### Tuning the density of Na2Se (antifluorite) through the strain along [001] under uniaxial stress

The aim of this part of the work was to locate the strain along [001] under uniaxial stress for which the density of Na2Se (antifluorite) equals 2.73 g/cm³ within a tolerance of 0.01 g/cm³. The calculations were carried out with PBEsol in VASP 6.6.1. Since runs are possible only at -3, -1.5, 0, +1.5 and +3 %, the answer is restricted to these values.

Starting at 0 %, we obtain 2.68 g/cm³. It is known that stretching a crystal usually lowers its density. As the current result was too low, this pointed to -1.5 % as the next setting, and the run there gave 2.71 g/cm³. A straight line through the last two results reaches the target at about -2.5 %. The nearest available setting is -3 %, which gives 2.73 g/cm³. The result is thus within the tolerance, and the search concluded after three runs in total.